Task: find the thickness of a film with (010) faces at which TiO2 (Pnma) has an ionisation energy of 7.803 eV (tolerance 0.002 eV). Calculations are run with PBE in Quantum ESPRESSO. Runs are possible only at the following settings: 3.8, 5.7, 7.5 and 9.4 Å.

At 7.5 Å, 7.705 eV is obtained. Result too low. A second setting, 9.4 Å, is tested to fix the direction. It gives 7.336 eV. Since the last step was in the wrong direction, the next run is at 5.7 Å: 7.803 eV. The target of 7.803 eV is met at 5.7 Å (7.803 eV). Total: three runs.

The table below lists each run described above, in the sequence in which it was made.

\begin{tabular}{lr}
\hline
thickness (Å) & ionisation energy (eV) \\
\hline
7.5 & 7.705 \\
9.4 & 7.336 \\
5.7 & 7.803 \\
\hline
\end{tabular}